## Screening crystals of three elements for a set value of minimum direct gap

Which of 11 crystals of three elements has a minimum direct gap of 3.09 eV, within 0.20 eV? The minimum direct gap is calculated with PBE+D3 in GPAW, one candidate at a time. Relaxation of the structures was done separately, with LDA, before the present calculations.

For all candidates, the mean atomic mass is known in advance. The values are as follows.

| candidate | mean atomic mass (u) |
|---|---|
| LiSi2N3 (Cmc2_1) | 18 |
| Al3AsP2 (Imm2) | 36 |
| Mg3SeS2 (P-3m1) | 36 |
| Al2AsP (P3m1) | 40 |
| MgZnSe2 (P6_3mc) | 62 |
| MgSiO3 (R-3) | 20 |
| Li5AgCl6 (C2/m) | 30 |
| AlAgTe2 (I-42d) | 98 |
| MgSnO3 (R-3) | 38 |
| Al2AsP (P-4m2) | 40 |
| Zn3SeS2 (Cc) | 57 |

For crystals of three elements, earlier results indicate that the minimum direct gap is mostly smaller where the mean atomic mass is higher. This serves as a guide.

For the first candidate, Li5AgCl6, the calculated minimum direct gap is 3.78 eV.

Since the value is too high, the search moves to a higher mean atomic mass. MgSnO3, with 38 u, gives 3.11 eV.

This crystal is the one sought, and the search ends.